### The mean nearest-neighbour distance of AlInCu2O4 (P-3m1) and the thickness of a film with (10-10) faces needed to reach a given value

The question for AlInCu2O4 (P-3m1) is this: at which thickness of a film with (10-10) faces does its mean nearest-neighbour distance come to 1.878 Å, within 0.001 Å? Calculations with r2SCAN+rVV10 in the unnamed code will tell us. Here the choice is limited: a run can be performed at 5.4, 8.1, 10.8 and 13.5 Å, and at no other setting.

Our first run is made at 13.5 Å and returns 1.883 Å. A value that is too high at an end of the range tells us which way to go, since settings exist on one side only. The next step is 8.1 Å, and this run gives 1.878 Å. That falls within the tolerance, so no further runs are needed, and the search is complete after two runs.